# Finding the biaxial strain in the (100) plane that gives YSc2N3 (C2/m) a wanted mean nearest-neighbour distance

At which biaxial strain in the (100) plane does the mean nearest-neighbour distance of YSc2N3 (C2/m) reach 2.3218 Å, within 0.0020 Å? This is answered with PBE calculations in Quantum ESPRESSO. Possible runs are restricted to the settings 0, +1, +2 and +3 %.

Starting at 0 %, the value comes out as 2.2916 Å.

So far the result is too low. From physics we know that stretching a crystal usually moves its atoms apart. Following that, the next run is at +1 %, which gives 2.3027 Å.

Drawing a straight line through the last two points puts the target near +2.7 %. We run at +3 %, the closest setting, and get 2.3219 Å.

With this, the target 2.3218 Å is met within the tolerance. The search is complete.

The following table sets out each of these runs in the order in which it was made.

\begin{tabular}{lr}
\hline
strain (\%) & mean nearest-neighbour distance (Å) \\
\hline
0 & 2.2916 \\
1 & 2.3027 \\
3 & 2.3219 \\
\hline
\end{tabular}